Calculations with PBE in VASP 6.6.1 are used to find the share of Se replaced by Te at which the band gap of PtSeS (single layer) matches 1.110 eV, with a tolerance of 0.030 eV. Runs were possible at 0, 33.3, 66.7 and 100 % only, and the discussion below is confined to these settings.

Beginning at 0 %, the first run returns 1.500 eV. An extreme setting was chosen for the first run, and the result exceeds the target. Consequently the search is confined to one side of the range. The next run, at 66.7 %, returns 1.121 eV. This lies within the tolerance, and the search therefore ends after two runs.